Finding a crystal with a wanted surface energy among films that contain cadmium

Target: a surface energy of 1.086 J/m², within 0.020 J/m², among 8 films that contain cadmium. Candidates are computed one by one using MACE-MPA-0+D3(BJ) in MACE.

Earlier calculations give the mean nearest-neighbour distance of each candidate:

| candidate | crystal structure | film | mean nearest-neighbour distance (Å) |
|---|---|---|---|
| CdSb(001) | Pbca | 17.1 Å | 2.81 |
| Zn3Cd2Se2S3(11-20) | R3m | 4.0 Å | 2.34 |
| CdSnO3(100) | C2/m | 17.4 Å | 2.08 |
| CdSiN2(11-20) | R3m | 4.8 Å | 1.82 |
| Zn4CdTeSe4(010) | Imm2 | 8.2 Å | 2.47 |
| Mg2ZnCd2S5(100) | Imm2 | 8.0 Å | 2.40 |
| Cd2TeSe(11-20) | R3m | 4.5 Å | 2.65 |
| MnCdSe2(11-20) | R3m | 4.3 Å | 2.51 |

The choice is guided by earlier results for films that contain cadmium: where the mean nearest-neighbour distance is larger, the surface energy is mostly lower.

For CdSb(001), the first candidate, the result is 0.516 J/m². Below the target, hence CdSnO3(100) next, whose mean nearest-neighbour distance of 2.08 Å is smaller. Result: 0.853 J/m². Too low. Next is CdSiN2(11-20), with the smaller mean nearest-neighbour distance of 1.82 Å, giving 1.075 J/m². The target, 1.086 J/m², is met within tolerance, so the search ends with this crystal after three runs.